Among 12 crystals that contain iodine, one with a minimum direct gap of 3.380 eV, within 0.100 eV, is to be found. Candidates are calculated one at a time with PBE+D3 in GPAW.

Known formation energy of the candidates, from previous calculations:

```
candidate                  formation energy (eV/atom)
MgZnPI (P3m1)                                 -0.5082
CsPbI3 (cubic perovskite)                     -1.3121
AsI3 (R-3)                                    -0.5013
MgZnAsI (P3m1)                                -0.4662
CdHgI4 (P-4m2)                                -0.6934
SbI3 (R-3)                                    -0.6575
CdIBr (P3m1)                                  -0.9342
BiI3 (R-3)                                    -0.7699
CsBaI3 (cubic perovskite)                     -1.9482
Na3I2Cl (P-3m1)                               -1.6590
CsSnI3 (cubic perovskite)                     -1.2531
CsSrI3 (cubic perovskite)                     -1.9642
```

The choice was guided by earlier results for crystals that contain iodine: where the formation energy is higher, the minimum direct gap is mostly smaller.

The search starts with MgZnAsI, for which a minimum direct gap of 0.428 eV is obtained. To bring the result up, CsSrI3 is calculated next, with a lower formation energy of -1.9642 eV/atom. It gives 3.947 eV. A straight line through the last two results puts the target at a formation energy of about -1.7228 eV/atom. Of those left, Na3I2Cl comes nearest (-1.6590 eV/atom) and gives 3.435 eV. This crystal meets the target. The search was completed in three runs.